Search over biaxial strain in the (100) plane for a target band gap in In4Se3S (Cm)

For In4Se3S (Cm), the biaxial strain in the (100) plane was sought at which the band gap equals 1.21 eV to within 0.06 eV, using VASP 6.6.1 with r2SCAN+D3(BJ). Prior to these calculations, the structures had been relaxed using PBE+D3(BJ). No settings other than -3, -1.5, 0 and +1.5 % are accessible in the calculations.

An initial calculation at 0 % resulted in 0.80 eV. A value below the target was obtained, and one run alone gives no direction, so −3 % was tried next, with the result 1.37 eV.

Joining the last two results by a straight line puts the target at roughly −2.2 %. At −1.5 %, the nearest available setting, the result was 1.09 eV. Neither −3 % nor −1.5 % gives a result within the tolerance of the target, although 1.21 eV lies between the two. No further settings are available between them. The best result is 1.09 eV, obtained with −1.5 %, and the target corresponds to about −2.1 % on a straight line between the two results.